We're searching for the share of S replaced by Se that gives GaCd2AgS4 (I-42m) a mean nearest-neighbour distance of 2.50 Å, plus or minus 0.01 Å, by running PBEsol in the unnamed code at several settings. The set of possible runs is limited to 0, 25, 50, 75 and 100 %.

The first run, at 50 %, gives 2.41 Å. That's too low, but one run doesn't tell us which way to go, so we try 25 % next. It gives 2.39 Å. Wrong direction. So we switch to the other side and try 75 %, which gives 2.43 Å. Right direction, not far enough. So we continue to 100 % and get 2.50 Å. That meets the target of 2.50 Å within the tolerance. The search took four runs in total.